### Matching a wanted density of states near the Fermi level within crystals that contain niobium

This search looks among 11 crystals that contain niobium for one whose density of states near the Fermi level equals 0.73 states/eV per atom, within 0.02 states/eV per atom. Candidates are calculated one after the other with PBEsol in Quantum ESPRESSO 7.5.

Before the search begins, the mean nearest-neighbour distance of each candidate is taken from earlier calculations and listed in the table that follows.

\begin{tabular}{lrr}
\hline
candidate & structure & mean nearest-neighbour distance (Å) \\
\hline
MgNbO3 & cubic perovskite & 2.144 \\
Nb2Cu & P4/mmm & 2.572 \\
Nb3Rh & Pm-3n & 2.628 \\
Ta2Nb2WGe5 & R-3m & 2.576 \\
TiTa2NbN4 & Pmm2 & 2.190 \\
LiLaTiNbO6 & F-43m & 2.107 \\
Ti5NbC2N2 & C2 & 2.084 \\
ZrNbN2 & R-3m & 2.225 \\
KLaZrNbO6 & F-43m & 2.176 \\
NbSi2Ge2C & P3m1 & 2.188 \\
K2NbCuO4 & P-6m2 & 2.082 \\
\hline
\end{tabular}

The choice of candidates is guided by earlier results for crystals that contain niobium: there, a larger mean nearest-neighbour distance mostly comes with a higher density of states near the Fermi level.

The first crystal to be calculated is KLaZrNbO6, and the result is 0.24 states/eV per atom. The result is below the target. The search therefore moves to a crystal with a larger mean nearest-neighbour distance, Ta2Nb2WGe5 (2.576 Å), which gives 0.72 states/eV per atom. That meets the target of 0.73 states/eV per atom within the tolerance, and the search stops after two runs.